## Tuning the density of BN (P-6m2) by changing the biaxial strain in the (0001) plane

The task was to find the biaxial strain in the (0001) plane that brought the density of BN (P-6m2) to 2.53 g/cm³, within 0.01 g/cm³. Each run was an LDA calculation done in ABINIT 10.8.3. We restricted ourselves to -3, -2, -1 and 0 %, because no calculations could be carried out at any other setting.

As a starting point we chose -1 %. The result was 2.43 g/cm³. At this point the value was too low. We knew that stretching a crystal usually lowers its density, so we chose -2 % as the next setting, on the side that this pointed to. It gave 2.48 g/cm³. From the last two points, a straight line gave about -3.0 % for the target. The nearest available setting was -3 %. It gave 2.53 g/cm³. This was within the tolerance, so the search stopped here.